The task here is to find, among 12 crystals that contain germanium, a crystal whose minimum direct gap is 3.16 eV within 0.10 eV. Each candidate is calculated in turn with PBEsol in VASP 6.6.1.

The table below lists the formation energy of each candidate, as known from earlier calculations.

```
candidate,formation energy (eV/atom)
Ge2PbTe2Se (P1),-0.20
HfGeO4 (P2_12_12),-2.64
HfGeO4 (P-4m2),-2.48
GeO2 (Pbcn),-1.76
Si3Ge3N8 (C2),-0.67
Sr3HfGeO7 (I4mm),-2.92
Si3GeO8 (Immm),-2.55
HfSiGe2O8 (P3),-2.36
Ge3PbTe2Se2 (C2/m),-0.21
Si3Ge3N8 (P31c),-0.74
Ti2GeSnO8 (Cmm2),-2.42
GeSn5N8 (F-43m),0.05
```

Among crystals that contain germanium, a higher formation energy mostly goes with a smaller minimum direct gap, as earlier results show. This tells us which candidates to try first. The search opens with Ge2PbTe2Se, which gives 0.58 eV. Since the value is too low, we choose Ti2GeSnO8, which has a lower formation energy of -2.42 eV/atom. The calculation yields 1.57 eV. The result lies below the target, and we therefore turn to a crystal with a lower formation energy: HfGeO4 (P2_12_12), whose formation energy is -2.64 eV/atom. It gives 3.10 eV. With this value inside the tolerance, the search is complete after three runs, and this crystal is the one sought.